The target is a mean nearest-neighbour distance of 2.650 Å for NbW8 (I4/mmm), with a tolerance of 0.003 Å. The setting to be varied is the thickness of a film with (100) faces. All runs use r2SCAN in the unnamed code. Runs are possible at 4.8, 9.5, 14.3 and 19 Å, and at no other setting.

The search starts at 4.8 Å, which gives 2.625 Å.

The value from the first run is too low. That run used the outermost setting, so nothing lies further in that direction. We therefore turn to 9.5 Å, and obtain 2.651 Å. The target of 2.650 Å is thus met. The search required two runs.